Calculations with PBEsol in VASP are used to find the share of Ge replaced by Sn at which Si5Ge3 (Amm2) has a lattice parameter c of 11.7752 Å, within 0.0400 Å. The set of permitted settings is limited to 0, 33.3, 66.7 and 100 %.

At 33.3 %, the first run yields 11.2565 Å. The result lies below the target. To find the direction, a second run at 100 % is needed, and it gives 11.7555 Å. This value is close enough to the target, and the search stops here.